The biaxial strain in the (100) plane at which Cr2Hg4As3I3 (Pm) reaches the in-plane stress I was after

For Cr2Hg4As3I3 (Pm), I searched for the biaxial strain in the (100) plane that sets its in-plane stress to 0.557 GPa, within 0.050 GPa, using PBEsol in VASP 6.6.1. The settings available to me were limited to -1.5, -0.75, +0.75 and +1.5 %.

My first run, at -1.5 %, gives -0.481 GPa. So far the value was too low. It is well established that more stretching needs more tensile stress, so the next setting to try was -0.75 %, and it gave -0.247 GPa. Drawing a straight line through the last two results, I expect the target near +1.83 %. I ran the closest available setting, +1.5 %, and got 0.572 GPa. This falls within the tolerance, and I stopped there.